# Elastic constant C33 among crystals that contain sodium

Among 11 crystals that contain sodium, one is sought whose elastic constant C33 equals 37.8 GPa, to within 9.0 GPa. Candidates are calculated one after another with LDA, using the unnamed plane-wave code. For each candidate the formation energy is known from prior calculations, as set out below.

```
candidate       structure  formation energy (eV/atom)
Na2Li2Ta3NbO12         R3                     −2.9332
KNaTaNbO6              R3                     −2.8997
Na2BrCl              R-3m                     −1.8847
Na2MgCd          P6_3/mmc                      0.0020
NaTaNbCuO6             R3                     −2.5364
Na2MgZn          P6_3/mmc                      0.0974
Na2Li2TaNb3O12         R3                     −2.8654
NaLiTaNbO6             R3                     −2.8988
Na2MgHg          P6_3/mmc                     −0.1557
Na2TaNbO6          P4/mmm                     −2.8486
KNaGa3             I4/mmm                     −0.1420
```

Earlier results for crystals that contain sodium show that those with a higher formation energy mostly have a lower elastic constant C33, and this tendency guides the choice of candidates. The initial candidate, Na2MgZn, gives a value of 28.2 GPa. As the result is too low, Na2MgCd is chosen next, its formation energy of 0.0020 eV/atom being lower. It produces 27.4 GPa. For Na2MgCd, the result moved away from the target in spite of the rule of thumb. Evidently the formation energy is not all that matters, and further candidates are considered. As the result is too low, Na2MgHg is chosen next, its formation energy of −0.1557 eV/atom being lower. It produces 33.1 GPa. The result matches the target of 37.8 GPa, so this crystal is the one sought, found after three runs.